Target: density of WSnO5 (Pmn2_1) equal to 6.76 g/cm³ within 0.02 g/cm³, varying biaxial strain in the (010) plane. Method PBEsol, code VASP. Only -4.5, -3, -1.5 and 0 % can be run, and nothing in between.

First run, at 0 %: 6.45 g/cm³. The value so far is too low. Since stretching a crystal usually lowers its density, the next setting to try is -1.5 %, which gives 6.61 g/cm³. Fitting a line through the last two results puts the target near -2.9 %. I ran the nearest setting, -3 %: 6.77 g/cm³. This meets the target within the tolerance. Total: three runs.

Each run mentioned above is listed below, in the order it was performed.

```
strain (%)  density (g/cm³)
0                      6.45
-1.5                   6.61
-3                     6.77
```